**Biaxial strain in its plane needed for a given minimum direct gap in GaTe (single layer)**

Search over biaxial strain in its plane for GaTe (single layer). Target minimum direct gap: 2.88 eV ± 0.04 eV. Method HSE06@PBE, program GPAW 26.7.0. The crystal structures used here had been relaxed with r2SCAN. Runs are possible only at -2, -1, 0, +1 and +2 %.

Starting at 0 %: 2.50 eV. Result too low, direction unknown. At +1 %: 2.26 eV. The last two runs put the target at about -1.6 % on a straight line. The closest setting, -2 %, gives 2.87 eV. That meets the target of 2.88 eV within tolerance. Search closed after three runs.

Below is each run from this entry, listed in the order it was made.

\begin{tabular}{lr}
\hline
strain (\%) & minimum direct gap (eV) \\
\hline
0 & 2.50 \\
1 & 2.26 \\
-2 & 2.87 \\
\hline
\end{tabular}